We asked at which thickness of a film with (001) faces the density of states near the Fermi level of Co (fcc) reaches 1.135 states/eV per atom, to within 0.001 states/eV per atom, and answered this with PBEsol calculations in Quantum ESPRESSO. The setting can take only the values 5.2, 8.7, 12.1 and 15.6 Å, and no other values were available for the calculations.

Starting at 5.2 Å, we obtain 1.493 states/eV per atom. Because the first run was made at an extreme setting and its value came out too high, the search can move in one direction only. With 8.7 Å, the result is 1.155 states/eV per atom. The last step helped but was not large enough. A run further on, at 12.1 Å, gives 1.134 states/eV per atom. That result lies within the tolerance, so the search stops after three runs.